This section finds the share of B replaced by Al at which B2AsP (P-4m2) has a density of 3.31 g/cm³, within 0.06 g/cm³. The runs use HSE06 in the unnamed code. The available runs are limited to 0, 25, 75 and 100 %.

The first setting is 100 %. It gives 3.06 g/cm³.

Too low a result at the end of the range leaves only one direction open. The first run gave such a result. The next run therefore uses 75 %. It yields 3.30 g/cm³.

The search ends here. At 75 %, the value is 3.30 g/cm³, within the tolerance. It took two runs.